**Locating the biaxial strain in the (001) plane at which Ba2TiPbO6 (Amm2) attains a given effective electron mass**

For Ba2TiPbO6 (Amm2), the biaxial strain in the (001) plane is sought at which the effective electron mass equals 0.554 mₑ to within 0.006 mₑ. The calculations employ r2SCAN and were run in the unnamed code. Runs are possible at -1.5, 0, +1.5 and +3 % and at no other settings.

The initial run was made at 0 % and produced 0.484 mₑ.

As the value is too low and the direction of the dependence is not yet known, a second run followed at +1.5 %, with the result 0.449 mₑ.

The last step went in the wrong direction, so the next run was made on the other side, at -1.5 %. It gave 0.553 mₑ.

The tolerance is met, and the search is accordingly closed.

The following table records each of these runs in the sequence in which it was performed.

| strain (%) | electron mass (mₑ) |
|---|---|
| 0 | 0.484 |
| 1.5 | 0.449 |
| -1.5 | 0.553 |